For Sn2TeSe (single layer), the aim is a film height of 3.113 Å within 0.004 Å, reached by varying the biaxial strain in its plane. The runs use r2SCAN in VASP. Runs can be carried out at 0, +1, +2 and +3 %, and at no other setting.

The first run, at 0 %, gives 3.138 Å. The value from the first run, made at the end of the available range, is too high. The search accordingly moves to the settings that remain on one side, beginning with +1 %, which gives 3.111 Å. The target of 3.113 Å is thereby met within the tolerance, and the search ends after two runs.